## How the pressure sets the volume per atom of Pd3Se2 (R32)

The aim here is to find the pressure at which Pd3Se2 (R32) has a volume per atom of 17.6 Å³, give or take 0.1 Å³, using calculations with HSE06 in the unnamed plane-wave code. The calculations can only be run at a fixed set of settings, however: 0, 2.5, 5, 7.5 and 10 GPa.

We begin at 0 GPa, which yields 18.8 Å³. Because pressure lowers the volume per atom, a value that is too high points towards 5 GPa. Running that setting yields 17.9 Å³. A linear estimate from the last two runs points to roughly 6.7 GPa, so the next run is at 7.5 GPa, the nearest available, giving 17.6 Å³. That is within the tolerance, so the search stops here.

Here, for completeness, are all the calculations in the order they were done.

<table>
<tr><th>pressure (GPa)</th><th>volume per atom (Å³)</th></tr>
<tr><td>0</td><td>18.8</td></tr>
<tr><td>5</td><td>17.9</td></tr>
<tr><td>7.5</td><td>17.6</td></tr>
</table>